## Biaxial strain in the (100) plane needed for a given mean nearest-neighbour distance in HfTaPd2Si4 (Pm)

Which biaxial strain in the (100) plane gives HfTaPd2Si4 (Pm) a mean nearest-neighbour distance of 2.5140 Å, within 0.0006 Å? Runs with r2SCAN in GPAW 26.7.0 settle it. The available settings are -1, 0, +1 and +2 %, and no others can be run.

At 0 % the result is 2.5189 Å. Too high. One point gives no direction, so the next run is at -1 %, with 2.5192 Å. The last step moved away from the target, so the search turns to +1 % on the other side. It gives 2.5137 Å. This meets the target of 2.5140 Å within the tolerance, and the search ends after three runs.